Using vdW-DF-cx in VASP 6.6.1, candidates from 10 crystals with the zinc-blende structure are calculated one after another until one has a band gap of 0.54 eV, within 0.06 eV.

Earlier calculations give the following volume per atom for the candidates.

```json
[
  {"candidate": "SnSb", "volume per atom (Å³)": 39.282},
  {"candidate": "GaN", "volume per atom (Å³)": 11.429},
  {"candidate": "TiC", "volume per atom (Å³)": 12.976},
  {"candidate": "HfN", "volume per atom (Å³)": 14.471},
  {"candidate": "InP", "volume per atom (Å³)": 25.626},
  {"candidate": "GaP", "volume per atom (Å³)": 20.232},
  {"candidate": "GaAs", "volume per atom (Å³)": 22.902},
  {"candidate": "HfC", "volume per atom (Å³)": 15.704},
  {"candidate": "GaSb", "volume per atom (Å³)": 28.829},
  {"candidate": "SiC", "volume per atom (Å³)": 10.422}
]
```

Earlier results for crystals with the zinc-blende structure show that those with a larger volume per atom mostly have a smaller band gap. This guides the choice here. The search starts with GaP, which gives 1.53 eV. The result exceeds the target, so the search moves to a larger volume per atom: GaSb (28.829 Å³) yields 0.00 eV. A linear estimate gives a volume per atom of about 25.795 Å³. The closest remaining candidate is InP, at 25.626 Å³, with 0.53 eV. The match to 0.54 eV identifies this crystal as the one sought. Three runs were made in all.